Finding the strain along [001] under uniaxial stress at which HfSiO4 (I4_1/amd) reaches a target maximum zone-centre phonon frequency without LO shift

To answer at which strain along [001] under uniaxial stress the maximum zone-centre phonon frequency without LO shift of HfSiO4 (I4_1/amd) reaches 1012 cm⁻¹ within 1 cm⁻¹, runs with PBEsol in VASP are carried out. Within this work, runs are possible at 0, +0.5, +1 and +1.5 % and at no other settings.

A first run is made at 0 % and gives 1017 cm⁻¹. A value that is too high at an end of the range leaves just one direction to go. So the search moves to +1 %. This run gives 1008 cm⁻¹.

Linear estimation from the last two runs gives about +0.56 %. Of the available settings, +0.5 % lies nearest, and it yields 1012 cm⁻¹. Since this result is close enough to the target of 1012 cm⁻¹, the search ends.

The table below lists all runs described above, in the order in which they were carried out.

```
strain (%)  max. phonon at Γ, no LO shift (cm⁻¹)
0                                           1017
1                                           1008
0.5                                         1012
```